At what pressure does the volume per atom of SiC (P3m1) come to 10.138 Å³, within a tolerance of 0.010 Å³? Calculations with PET-MAD-S 1.6 in UPET are used to find out. For this question the available runs cover 0, 1.5, 3 and 4.5 GPa only.

Starting at 0 GPa, the calculation gives 10.354 Å³. The value so far is too high, and since pressure lowers the volume per atom, the next setting to try is 3 GPa, which gives 10.207 Å³. By a linear estimate from the last two runs, the target should lie near 4.4 GPa. Using the closest available setting, 4.5 GPa, gives 10.137 Å³. This result lies within the tolerance, and the search ends.